Which of 10 crystals that contain indium has a band gap of 1.445 eV, within 0.090 eV? The band gap is calculated for one candidate at a time with TPSS in VASP 6.6.1. Before these calculations, the structures were relaxed with r2SCAN.

The mean atomic mass of each candidate is already known:

| candidate | structure | mean atomic mass (u) |
|---|---|---|
| La3GaIn2Pt3 | Amm2 | 144.6 |
| Al5InAs5P | Cm | 54.6 |
| InCuSn2O6 | Amm2 | 51.2 |
| Sc2AlInN4 | P2/m | 36.0 |
| Ga5InSb5As | Cm | 95.6 |
| InSb | zinc blende | 118.3 |
| AlIn5WO12 | P1 | 51.4 |
| Sc3In2N5 | C2/m | 43.5 |
| In6WO12 | R-3 | 56.0 |
| InNi2 | P6_3/mmc | 77.4 |

The choice is guided by earlier results for crystals that contain indium, in which the band gap is mostly smaller where the mean atomic mass is higher. The first candidate, InCuSn2O6, gives a band gap of 0.000 eV. Too low, so the search turns to a lower mean atomic mass, choosing Sc2AlInN4 (36.0 u), which gives 1.428 eV. The search ends here, as this crystal fulfils the requirement.